In this exercise we look for the thickness of a hydrogen-capped film with (11-20) faces at which SiGe3 (R3m) has an electron affinity of 3.305 eV, within 0.020 eV. The calculations are done with r2SCAN in the unnamed plane-wave code. Before these calculations, the structures were relaxed with LDA, a different method. We are restricted to the settings 5.9, 7.9, 9.8 and 11.8 Å, and no other runs can be performed.

A first calculation at 7.9 Å yields 3.198 eV.

We are below the target and do not yet know the direction to move in, so we calculate at 11.8 Å as well and get 3.358 eV.

The target therefore lies between the results at 7.9 Å and 11.8 Å, so the next run is at 9.8 Å, which lies between them. It gives 3.295 eV.

This is within the tolerance of the target, so the search ends here.